At which biaxial strain in the (001) plane does the in-plane stress of BAs (zinc blende) reach −5.5 GPa, within 0.9 GPa? Calculations with PBEsol in Quantum ESPRESSO 7.5 answer this. Calculations are available only at the following settings: -2.4, -1.2, +1.2 and +2.4 %.

The first run, at +1.2 %, gives 3.6 GPa.

The value so far is too high. Since more stretching needs more tensile stress, the next setting should lie on the side this indicates, so we try −1.2 %. It gives −3.9 GPa.

The change was in the right direction but not large enough. So we move further, to −2.4 %, which gives −8.2 GPa.

The target of −5.5 GPa lies between the results for −2.4 % and −1.2 %, which are neighbouring settings, but neither result is within the tolerance. The closer of the two is −1.2 %, at −3.9 GPa. A straight line between the two results reaches the target at about −1.6 %.